# Finding a crystal with a set bulk modulus among crystals that contain gallium

Of 12 crystals that contain gallium, we looked for one with a bulk modulus of 137.12 GPa to within 4.00 GPa, calculating the bulk modulus with MACE-MPA-0 in MACE 0.3.16 for one candidate at a time. The table below lists the formation energy of each candidate from earlier calculations.

```json
[
  {"candidate": "GaAgO2", "structure": "I-42d", "formation energy (eV/atom)": -1.309},
  {"candidate": "Al2Ga2Sb3P", "structure": "P-4m2", "formation energy (eV/atom)": -0.197},
  {"candidate": "Al3GaIn3P7", "structure": "R3m", "formation energy (eV/atom)": -0.394},
  {"candidate": "Sc3GaCu4O8", "structure": "P-3m1", "formation energy (eV/atom)": -2.235},
  {"candidate": "AlGaIn2Sb3As", "structure": "Amm2", "formation energy (eV/atom)": -0.168},
  {"candidate": "Ga3InSb3P", "structure": "Cm", "formation energy (eV/atom)": -0.155},
  {"candidate": "Sc2GaAuGe2", "structure": "Pmm2", "formation energy (eV/atom)": -0.548},
  {"candidate": "AlGaIn2Sb4", "structure": "P-42m", "formation energy (eV/atom)": -0.137},
  {"candidate": "Ga2In4As3P3", "structure": "Cm", "formation energy (eV/atom)": -0.270},
  {"candidate": "ScAl2GaSe6", "structure": "R3", "formation energy (eV/atom)": -0.868},
  {"candidate": "Ga5SbP4", "structure": "I-4", "formation energy (eV/atom)": -0.364},
  {"candidate": "Sc2GaInO6", "structure": "P-6m2", "formation energy (eV/atom)": -2.687}
]
```

For crystals that contain gallium, a higher formation energy had mostly come with a lower bulk modulus in earlier results, so the search followed that trend. The bulk modulus of GaAgO2, the first candidate, was 90.59 GPa. The result was below the target, so Sc3GaCu4O8 came next, at a lower formation energy of -2.235 eV/atom. It gave 137.36 GPa. With this result the crystal was identified, and the search was complete.